The task is to find, among 9 crystals that contain tungsten, a crystal with a mean nearest-neighbour distance of 2.7324 Å, give or take 0.0300 Å. Calculations with PBEsol, carried out in the unnamed code, are made for one candidate after another.

Below, the candidates are listed together with their mean atomic mass, which is already known.

| candidate | mean atomic mass (u) |
|---|---|
| WSiC2 (R3m) | 59.0 |
| HfW2 (cubic Laves) | 182.1 |
| WMo (CsCl type) | 139.9 |
| ZrWMoN3 (Imm2) | 68.8 |
| WMo7N8 (C2/m) | 60.5 |
| PtW3 (Pm-3n) | 186.7 |
| LuWO4 (Cmmm) | 70.5 |
| W7MoN8 (Imm2) | 93.4 |
| WO3 (Pnma) | 58.0 |

In earlier results for crystals that contain tungsten, a higher mean atomic mass has mostly been accompanied by a larger mean nearest-neighbour distance. We use this trend to decide which of the candidates to examine. We start with ZrWMoN3, for which the calculation gives 1.9994 Å. The result falls short of the target. We therefore choose HfW2, with its higher mean atomic mass of 182.1 u, and the calculation gives 2.8198 Å. Since the value lies above the target, we turn to a crystal with a lower mean atomic mass, namely WMo with 139.9 u, and obtain 2.7202 Å. With that, the search is over, since this crystal matches the target within the tolerance after three runs.